**Tuning the band gap of BeO (P4_2/mnm) by strain along [110] under uniaxial stress**

I now ask what strain along [110] under uniaxial stress brings the band gap of BeO (P4_2/mnm) to 7.115 eV, allowing a tolerance of 0.004 eV. To find out, I carried out a series of PBEsol calculations in the unnamed code. The available data are limited to the settings -2, -1, 0, +1 and +2 %.

A first calculation at 0 % yields 7.088 eV.

As the value is too low and its dependence on the setting is not yet known, I made a second run at +1 %. It gives 7.017 eV.

The direction was wrong. On the other side, at −1 %, I find 7.107 eV.

Since the last change brought the value closer but not close enough, I went further, to −2 %, where the result is 7.118 eV.

The search ends at −2 % with 7.118 eV, within tolerance of the target, after four runs.

By interpolation, the setting that gives exactly 7.115 eV lies near −1.73 %.